Adjusting the biaxial strain in the (001) plane until GeSn (zinc blende) has the required density

I looked for the biaxial strain in the (001) plane at which the density of GeSn (zinc blende) hits 5.75 g/cm³ (tolerance 0.02 g/cm³), using WC in GPAW. Runs are only available at -3, -1.5, 0, +1.5 and +3 %.

I started at 0 % and got 5.56 g/cm³.

Stretching a crystal usually lowers its density. With the current value too low, that points to -1.5 %, and the run there gives 5.65 g/cm³.

A linear estimate from the last two runs points to about -3.2 %, so I ran the nearest setting, -3 %: 5.75 g/cm³.

That is close enough, so the search stops after three runs.